A sequence of runs with PBEsol in VASP is carried out to identify the share of Si replaced by Sn at which the density of Si5GeN8 (Pm) equals 4.228 g/cm³ within 0.100 g/cm³. The settings considered here are restricted to 0, 20, 60, 80 and 100 %.

The first run, at 100 %, yields 5.910 g/cm³.

Since the result at the outermost setting already exceeded the target, only settings on one side were left. The calculation was then repeated with 80 %, which gave 5.533 g/cm³.

A linear estimate from the last two runs places the target near 11 %. The closest setting available is 20 %, and it yields 4.215 g/cm³.

With this value, the target of 4.228 g/cm³ is met within the tolerance, so the search was ended after three runs.

The following table gathers every run reported here, in order of execution.

```
share replaced (%)  density (g/cm³)
100                           5.910
80                            5.533
20                            4.215
```